To find a crystal with a band gap of 5.2 eV, within 0.2 eV, among 9 crystals that contain germanium, we calculate the band gap of the candidates one by one, with HSEsol in the unnamed code. The structures used here were not relaxed with the same method. They had been relaxed earlier with PBEsol. The mean atomic mass is already known for each candidate, as listed below.

```
candidate      structure  mean atomic mass (u)
Co2SiGe             P2_1                  54.6
GeSnO4            P2_1/m                  42.6
Hf4SiGeSn2O16      P-4m2                  54.5
InGeSbSe4          I-4m2                  89.3
SiGeN2O             P2_1                  28.9
GeSb2Te3Se          Imm2                 111.1
Sc2SiGeO7             Cm                  27.5
GeO2              P3_221                  34.9
SiGe2SnO8             P1                  35.0
```

Earlier results for crystals that contain germanium show that those with a higher mean atomic mass mostly have a smaller band gap, and this guides the choice.

Our first choice is GeSnO4. The result is 3.0 eV.

The result falls short of the target. Next comes Sc2SiGeO7, with a lower mean atomic mass of 27.5 u, and it gives 6.5 eV.

Treating the last two results as lying on a straight line, we expect the target near a mean atomic mass of 33.1 u. We take GeO2, whose mean atomic mass of 34.9 u is closest, and get 5.2 eV.

So this is the crystal in question, and no further candidates need to be checked.